In this example, the question is at which pressure the minimum direct gap of SiGe (zinc blende) reaches 1.58 eV, within 0.01 eV. To answer it, we run calculations with PBEsol in GPAW 26.7.0. Before you choose, check which settings are available. The calculations exist only for 0, 0.5, 1, 1.5 and 2 GPa.

As a first run, we take 0.5 GPa. This gives 1.64 eV. This value is above the target, and one point alone does not show the direction to move. A second run at 1.5 GPa gives 1.76 eV. Next, we draw a straight line through the last two points. It meets the target near 0.00 GPa, so we run at 0 GPa, the closest setting, and get 1.58 eV. Here the result matches the target of 1.58 eV within the tolerance, and the search ends.

For reference, here are all the runs from this walkthrough, listed in the order they were carried out.

<table>
<tr><th>pressure (GPa)</th><th>minimum direct gap (eV)</th></tr>
<tr><td>0.5</td><td>1.64</td></tr>
<tr><td>1.5</td><td>1.76</td></tr>
<tr><td>0</td><td>1.58</td></tr>
</table>